For Ti2TaNbCo8 (R3m), I searched for the strain along [11-20] under uniaxial stress that sets its volume per atom to 12.147 Å³, within 0.020 Å³, using PBEsol in VASP. I could only run the calculations at 0, +1.5, +3 and +4.5 %, so the answer has to come from those settings.

I began with 0 %, which gives 11.938 Å³. So far the value was too low. It is well established that stretching a crystal usually gives it more volume, so the next setting to try was +3 %, and it gave 12.111 Å³. I moved the right way but fell short, so next came +4.5 %, which gives 12.196 Å³. Here the search comes up empty. The results for +3 % and +4.5 %, two neighbouring settings, lie on either side of the target of 12.147 Å³, but both fall outside the tolerance. +3 % is the closer, giving 12.111 Å³, and a straight line between the two reaches the target near +3.6 %.

The table below lists every run I have just described, in the order in which I carried them out.

| strain (%) | volume per atom (Å³) |
|---|---|
| 0 | 11.938 |
| 3 | 12.111 |
| 4.5 | 12.196 |